# Which share of In replaced by Ga gives InN (wurtzite) the heat capacity at 300 K we want?

For InN (wurtzite), which share of In replaced by Ga gives a heat capacity at 300 K of 17.85 J/(K·mol of atoms), within 0.09 J/(K·mol of atoms)? I find out by running PBEsol calculations in VASP 6.6.1. For this exercise, runs are possible at 0, 25, 50, 75 and 100 % only.

Starting at 50 %, I obtain 18.90 J/(K·mol of atoms). The value is above the target. With a single run I cannot tell the direction, so I try 100 % next and get 17.82 J/(K·mol of atoms). Close enough: the search finishes here, after two runs in total.